Using UPET with PET-OMat-S, we search for the biaxial strain in the (0001) plane at which the volume per atom of WMoN2 (P3m1) equals 10.64 Å³, allowing 0.02 Å³. Runs can be performed at 0, +1, +2 and +3 %, but not at any intermediate setting.

At 0 %, the first result is 10.20 Å³. The value we have is too low, and stretching a crystal usually gives it more volume. This places the next run at +1 %, which returns 10.35 Å³. Drawing a straight line through the latest two points puts the target near +2.9 %. At +3 %, the closest setting, the result is 10.63 Å³. This lies within the tolerance, which completes the search.